At what biaxial strain in the (0001) plane does the band gap of MnSe (R-3m) come to 0.465 eV (within 0.020 eV)? To find out, we ran WC calculations in FLEUR MaX-R8.1. All geometries were relaxed with PBE beforehand. Only a fixed set of settings is available for runs, namely -2, -1, 0, +1 and +2 %.

Our first run is at 0 %, with a result of 0.531 eV. The value is too high, but one run does not show the direction. We try -2 % next and get 0.316 eV. Drawing a straight line through the last two results puts the target near -0.6 %. We run the closest setting, -1 %, and get 0.427 eV. No setting hits the target here. -1 % and 0 % sit next to each other and their results bracket 0.465 eV, yet both miss the tolerance. The nearest one is -1 %, at 0.427 eV, and interpolating linearly between them puts the target at roughly -0.6 %.